We look for the strain along [1-100] under uniaxial stress at which the mean nearest-neighbour distance of Te (P3_121) reaches 2.911 Å, within 0.001 Å, using PBEsol in VASP 6.6.1. Only the settings 0, +0.75, +1.5 and +2.25 % are available for runs.

First, at +0.75 %: 2.907 Å.

Too low so far. To find the right direction, a second run at 0 % is made, giving 2.911 Å. That is close enough to the target of 2.911 Å, and the search stops here.